Among 14 crystals of space group Ima2, we look for a mean nearest-neighbour distance of 1.8495 Å within 0.0400 Å, calculating one candidate after another with r2SCAN in VASP.

The known mean atomic mass of all candidates is listed in the following table.

| candidate | mean atomic mass (u) |
|---|---|
| HfTaSi | 129 |
| Tl2SeS | 130 |
| ZrTaSi | 100 |
| SiGeC | 38 |
| HgSnTeSe | 131 |
| ZnGeN2 | 42 |
| GaAgTe2 | 108 |
| TeSeO4 | 45 |
| NbAg3Te3Se | 110 |
| ZnSiN2 | 30 |
| TaNbSi | 101 |
| ZnSnN2 | 53 |
| ZrRuSi | 73 |
| CoSnPb | 128 |

The choice is guided by earlier results for crystals of space group Ima2: where the mean atomic mass is higher, the mean nearest-neighbour distance is mostly larger as well.

The first candidate is GaAgTe2, and its mean nearest-neighbour distance comes out as 2.6527 Å.

The result exceeds the target. We move to a lower mean atomic mass and take SiGeC (38 u), which yields 1.8728 Å.

The result is close enough to 1.8495 Å, and this crystal completes the search.